Calculations with PBEsol in the unnamed plane-wave code locate the biaxial strain in the (100) plane that brings the minimum optical phonon frequency of Si3GeO8 (C2/m) to 196.7 cm⁻¹, within 1.0 cm⁻¹. The runs are restricted to -1, 0, +1 and +2 %.

The search starts at 0 %, with 199.4 cm⁻¹. To learn which way lowers the value, which is too high, a second run at +1 % follows, with 207.4 cm⁻¹. The last step went the wrong way, so -1 %, on the other side, is next, giving 196.4 cm⁻¹. The target of 196.7 cm⁻¹ is thus met within the tolerance.